Finding a match for a specified Young's modulus among crystals of space group R-3

We searched among 10 crystals of space group R-3 for one with a Young's modulus of 217.05 GPa, within 4.00 GPa, calculating the Young's modulus with PET-OMAD-S in UPET 0.3.1 for one candidate at a time.

The candidates and their volume per atom, taken from earlier calculations, are summarised in the following table.

\begin{tabular}{lr}
\hline
candidate & volume per atom (Å³) \\
\hline
MgSnB2O6 & 9.623 \\
La2WS6 & 22.568 \\
CaMgC2O6 & 10.625 \\
AlGaF6 & 11.448 \\
CuAg5Sn6 & 21.776 \\
Li2TaNbSe6 & 20.762 \\
PdPt2Te6 & 24.021 \\
ZrTiTa12 & 17.796 \\
TiZnO3 & 10.233 \\
MgGeSe3 & 22.162 \\
\hline
\end{tabular}

For crystals of space group R-3, a larger volume per atom has mostly been found alongside a lower Young's modulus in earlier results, which informed the order in which candidates were examined.

The search started with CuAg5Sn6, whose Young's modulus comes out as 42.16 GPa. The value falls short of the target, and we therefore selected MgSnB2O6, whose volume per atom of 9.623 Å³ is smaller. Its calculation gives 218.25 GPa. The crystal thus meets the target of 217.05 GPa within the tolerance and is the one the search was aimed at.